# Which biaxial strain in the (001) plane gives Ti2N2O (Cc) the wanted volume per atom

We search for the biaxial strain in the (001) plane that brings the volume per atom of Ti2N2O (Cc) to 10.202 Å³, allowing 0.020 Å³, using PBE in VASP. Runs are possible only at -3.6, -2.4, -1.2 and 0 %, so the answer is limited to these settings.

A first run at 0 % yields 10.647 Å³. Setting -1.2 % is tried next and gives 10.495 Å³. The choice follows from the last result being too high, since stretching a crystal usually gives it more volume.

The straight line through the last two results meets the target at roughly -3.5 %. Running at the nearest setting, -3.6 %, gives 10.205 Å³. With this, the target is met and the search is complete.

The runs from this report are summarised below in the order they were made.

| strain (%) | volume per atom (Å³) |
|---|---|
| 0 | 10.647 |
| -1.2 | 10.495 |
| -3.6 | 10.205 |